Among 12 crystals that contain zinc, a crystal with a longitudinal speed of sound of 4.72 km/s, within 0.05 km/s, is sought. Each candidate is calculated in turn with PET-OMat-S using UPET. Known values of mean atomic mass for all candidates are given below.

| candidate | structure | mean atomic mass (u) |
|---|---|---|
| ZnFe6Si | R-3m | 54 |
| Zn2PbN2 | P2/m | 73 |
| ZnWSe4 | Pnc2 | 94 |
| Zn3Hg2S5 | R3m | 76 |
| Zn2CuAuGe2 | R3m | 89 |
| MgZnCd2S4 | I-4 | 55 |
| ZnGeTe2 | P4/mmm | 98 |
| ZnHg2Te3 | Imm2 | 142 |
| Mg3Zn3Se5S | Cm | 58 |
| ZnCdNi4O8 | I-4 | 39 |
| Li2ZnGe | F-43m | 38 |
| Zn4Ni | Im-3m | 64 |

As a guide, earlier data on crystals that contain zinc show that the longitudinal speed of sound is mostly lower for those whose mean atomic mass is higher. The first candidate is ZnHg2Te3, with a calculated longitudinal speed of sound of 2.86 km/s. The result is too low. The next candidate, Zn2PbN2, has a lower mean atomic mass (73 u) and gives 3.80 km/s. The value lies below the target, so ZnCdNi4O8, whose mean atomic mass is lower at 39 u, is calculated next. It gives 5.76 km/s. The linear estimate from the last two results is a mean atomic mass of about 57 u. Mg3Zn3Se5S, with 58 u, is the nearest remaining candidate. Its result is 4.48 km/s. From a straight line through the last two results, the target corresponds to a mean atomic mass of about 54 u. The nearest candidate left is ZnFe6Si, with 54 u. It gives 4.82 km/s. Too high. Moving to a higher mean atomic mass, the next candidate is MgZnCd2S4 (55 u), with a result of 4.70 km/s. This matches the target within the tolerance, so this crystal is the one sought.